We look for the strain along [0001] under uniaxial stress that gives Si7GeC8 (P3m1) a band gap of 2.224 eV, within 0.009 eV. Each run is an r2SCAN calculation in VASP. The crystal structures were relaxed beforehand with a different method, PBE. Runs were possible at a fixed set of settings only. These were -2.25, -1.5, -0.75 and 0 %.

The search begins at −1.5 %, with a result of 2.287 eV. The result is above the target. We need a second point to learn the direction. At −0.75 %, we get 2.249 eV. A straight line through the last two runs hits the target at about −0.26 %. The nearest available setting is 0 %. It gives 2.202 eV. The best the search can offer is 0 %, with 2.202 eV. It is not within the tolerance. The target of 2.224 eV lies between the results for the neighbouring settings −0.75 % and 0 %. On a straight line between those results, it would be reached at about −0.35 %.